This section identifies which of 15 films that contain tin has a surface energy of 0.350 J/m², within 0.030 J/m². The surface energy is calculated for one candidate at a time with PBEsol in CP2K. From earlier calculations, the candidates have the following values of mean nearest-neighbour distance.

```
candidate        crystal structure    film  mean nearest-neighbour distance (Å)
Si3Ge4Sn2C(010)               Imm2   4.0 Å                                2.443
CuAg2Sn(100)                  Pmmn   6.9 Å                                2.813
SnSb(001)                rock salt  12.2 Å                                2.996
HfSnO4(100)                   Cmmm   6.8 Å                                2.011
AuSn4(010)                    Ccce  11.7 Å                                2.877
SnO2(001)                     Pa-3  10.3 Å                                2.072
SnPbSeS(11-20)                 R3m   8.5 Å                                2.731
Ni3Sn2Sb2(001)                C2/m   5.1 Å                                2.536
SnPbTeS(100)                  Pmmn   4.4 Å                                2.761
GeSnTeSe(11-20)                R3m  10.5 Å                                2.709
VSn2(010)                     Fddd   9.5 Å                                2.644
GeSnO4(010)                   Cmmm   6.6 Å                                1.949
SiSn(11-20)              NiAs type   7.6 Å                                2.783
NiCuAgSn(100)               Pmn2_1   6.5 Å                                2.594
GeSnN2(010)                   Ima2  11.5 Å                                1.954
```

Earlier calculations on films that contain tin indicate that mean nearest-neighbour distance and surface energy mostly move in opposite directions: a larger mean nearest-neighbour distance usually accompanies a lower surface energy. The candidates are chosen accordingly.

For the first candidate, AuSn4(010), the calculation gives 0.430 J/m². This is too high, so a crystal with a larger mean nearest-neighbour distance is taken next: SnSb(001), whose mean nearest-neighbour distance is 2.996 Å. It gives 0.340 J/m². With its result inside the tolerance, this crystal is the one sought, and no further candidates are examined.